## Locating a target density among crystals that contain molybdenum

The task is to pick, from 9 crystals that contain molybdenum, a crystal with a density of 8.1 g/cm³ within 0.2 g/cm³. We calculate the density with PBE in VASP, one candidate at a time. Below we list the mean atomic mass of all candidates, which is already known.

| candidate | structure | mean atomic mass (u) |
|---|---|---|
| Ni6MoSi6 | P6/mmm | 47.4 |
| Co4WMo3 | P-6m2 | 88.4 |
| TaMoO4 | Cmmm | 56.8 |
| Ti2Mo2CN3 | Pmm2 | 42.7 |
| ZrMoN2 | R-3m | 53.8 |
| TiAl6Mo | P4/mmm | 38.2 |
| TiMo2 | I4/mmm | 79.9 |
| Zr2MoN3 | Immm | 53.4 |
| CoIrW3Mo3 | R3 | 136.3 |

The choice is guided by a trend seen in earlier results for crystals that contain molybdenum: a higher mean atomic mass mostly comes with a higher density.

1. For Ni6MoSi6, the first candidate, the result is 6.6 g/cm³.
2. Being below the target, this points to a higher mean atomic mass, so we try ZrMoN2 at 53.8 u. It yields 8.0 g/cm³.

This is the crystal that was sought, so the search ends here.